### Finding the strain along [0001] under uniaxial stress that gives GeS (R3m) a target volume per atom

The aim of this search is to find the strain along [0001] under uniaxial stress at which the volume per atom of GeS (R3m) reaches 19.30 Å³, within 0.02 Å³. Each run is a PBEsol calculation in GPAW. Runs are available only at the following settings: -2, -1, 0, +1 and +2 %.

The first run, at −1 %, gives 19.07 Å³. Because stretching a crystal usually gives it more volume, and the value so far is too low, the workflow moves to +1 %. This run gives 19.29 Å³. This result is within the tolerance, so the search ends here.